## On the biaxial strain in the (0001) plane required for a given volume per atom of ZrNb3C4 (R-3m)

The question considered here is which biaxial strain in the (0001) plane gives ZrNb3C4 (R-3m) a volume per atom of 11.23 Å³, to within 0.02 Å³. It is answered with PBEsol calculations carried out in VASP. The set of settings at which calculations were possible is limited to -1, 0, +1 and +2 %.

Calculated at 0 %, the value is 11.39 Å³. At this stage the result is too high. It is known that stretching a crystal usually gives it more volume, and the search therefore moves to -1 %. This setting gives 11.24 Å³. The target is thus reached within the tolerance, and the search ends here.